## Target mean nearest-neighbour distance of Ni2SbAs (P-6m2) reached through the pressure

The aim is a mean nearest-neighbour distance of 2.443 Å for Ni2SbAs (P-6m2), within 0.002 Å. The pressure required is searched for with PBEsol+SOC in the unnamed code. Calculations are available for 0, 2, 4, 6 and 8 GPa only.

At 0 GPa, the first run yields 2.455 Å.

It is known that pressure usually brings the atoms closer together. As the current value is too high, 2 GPa is run next and gives 2.444 Å.

With this, the tolerance is satisfied. In total, two runs were made.